Calculations with PBE in PySCF are used to find a suitable pressure for In2Se3 (P6_1). The target is a band gap of 1.00 eV. The tolerance is 0.01 eV. Before these calculations, the structures had been relaxed with LDA. The available settings are limited to 0, 0.5, 1, 1.5 and 2 GPa.

Run one uses 0.5 GPa. It yields 1.04 eV.

The value is too high. One run is not enough to know which way to go. A second run at 1 GPa provides this. It gives 1.00 eV. The target of 1.00 eV is reached within the tolerance. The search stops after two runs.